## Adjusting the pressure to set the lattice parameter a of Zn2PH (P-6m2)

We seek the pressure at which Zn2PH (P-6m2) has a lattice parameter a of 3.96 Å, to within 0.01 Å, and determine it with PET-MAD-S 1.6 calculations in UPET 0.3.1. Only a discrete set of settings can be examined here, namely 0, 2, 4 and 6 GPa.

The search starts at 0 GPa, where the calculation gives 4.00 Å.

The value so far is too high. Since pressure usually shortens the lattice parameters, the next setting lies on the side that corrects this, and it is 4 GPa. It gives 3.92 Å.

A linear estimate from the last two runs places the target near 2.0 GPa. We take the nearest available setting, 2 GPa, and obtain 3.96 Å.

With this result inside the tolerance, the search is complete. It took three runs.